Search over share of Zr replaced by Hf for a target volume per atom of ZrC (rock salt)

The share of Zr replaced by Hf is sought at which the volume per atom of ZrC (rock salt) comes to 12.68 Å³, to within 0.01 Å³. Runs use PBEsol with GPAW. The entries for this crystal cover 0, 25, 50 and 75 % and no other settings.

At 50 %, the starting point, the result is 12.49 Å³. Too low so far. A second run at 75 % fixes the direction and gives 12.40 Å³.

Since the last step led away from the target, the search turns to 25 %. The result is 12.58 Å³. The last step went the right way but not far enough, so 0 % is next. It gives 12.68 Å³. This satisfies the tolerance. No more settings are tried.